## Searching among crystals that contain tantalum for a prescribed formation energy

Among 13 crystals that contain tantalum, a crystal with a formation energy of −1.857 eV/atom within 0.100 eV/atom is sought. The candidates are calculated one after another with SevenNet-l3i5 in SevenNet 0.13.0.

Earlier calculations provide the mean nearest-neighbour distance for each candidate, as summarized below.

| candidate | structure | mean nearest-neighbour distance (Å) |
|---|---|---|
| KTaO3 | R-3 | 2.1035 |
| TaAlGe2O6 | Fm-3m | 2.0566 |
| Ta2CrN3 | Immm | 2.1112 |
| KLiTaNbO6 | R3 | 2.0143 |
| TaNb2In | P2/m | 2.8241 |
| Li2TaNbO6 | R3 | 1.9505 |
| TiTaNb3Ru5 | Pm | 2.6397 |
| LaCeTa2S2 | P4mm | 2.7764 |
| HfTiTaNbO8 | Cmm2 | 2.0255 |
| Ta2Nb2CN3 | P-6m2 | 2.2279 |
| TiTa2Nb5C4 | P3m1 | 2.1897 |
| TaPd3Rh5 | Imm2 | 2.7044 |
| TaNbSb2O10 | Pm | 1.9520 |

In earlier results for crystals that contain tantalum, crystals with a larger mean nearest-neighbour distance were mostly found to have a higher formation energy, and this was taken into account in choosing the next candidate.

For HfTiTaNbO8, the first crystal calculated, the formation energy comes out as −2.882 eV/atom. This result is too low, so a crystal with a larger mean nearest-neighbour distance is taken next: Ta2Nb2CN3, with a mean nearest-neighbour distance of 2.2279 Å. It gives −0.746 eV/atom. A straight-line estimate through the latest two results gives a mean nearest-neighbour distance of about 2.1226 Å. Of the candidates not yet calculated, Ta2CrN3 lies nearest, at 2.1112 Å, and yields −0.731 eV/atom. The value for Ta2CrN3 does not follow the rule of thumb and lies further from the target. Other factors besides the mean nearest-neighbour distance must therefore play a role, and the search goes on. To lower the result, a crystal with a smaller mean nearest-neighbour distance is selected: TaAlGe2O6 (2.0566 Å). Its calculation yields −1.894 eV/atom. This crystal is therefore the one that was sought, and the search was concluded after four runs.